Using Quantum ESPRESSO with LDA+U, we search for the pressure at which the mean nearest-neighbour distance of AlCuTe2 (P3m1) equals 2.505 Å to within 0.005 Å. The settings open to us are limited to 0, 2, 4 and 6 GPa, so only these can be considered.

A first run at 6 GPa gives a value of 2.473 Å. The result is too low. Physics helps with the next choice here: pressure usually brings the atoms closer together. Following this, we move to 4 GPa, which gives 2.493 Å. A straight line through the last two runs reaches the target at about 2.8 GPa. The nearest setting available is 2 GPa, which gives 2.519 Å. The search ends without a matching setting. The settings 2 GPa and 4 GPa are neighbours, and the target of 2.505 Å lies between their results, but neither result falls within the tolerance. The closer of the two is 4 GPa, with 2.493 Å. A straight line between the two results would reach the target at about 3.1 GPa.